Our question is simple to state: what biaxial strain in the (010) plane brings the mean nearest-neighbour distance of Na6ZnSn2 (C2/m) to 2.927 Å, to within 0.002 Å? Calculations with PBEsol in VASP will tell us. Runs are available at -2.4, -1.6, -0.8 and 0 % and at no other settings.

We start at 0 % and get 2.968 Å. A value that is too high can be corrected with some basic physics: stretching a crystal usually moves its atoms apart. So we move to -1.6 %. This gives 2.940 Å.

A straight line through the last two runs reaches the target at about -2.34 %. The nearest available setting is -2.4 %, which gives 2.928 Å. That result is close enough to 2.927 Å, and we can stop.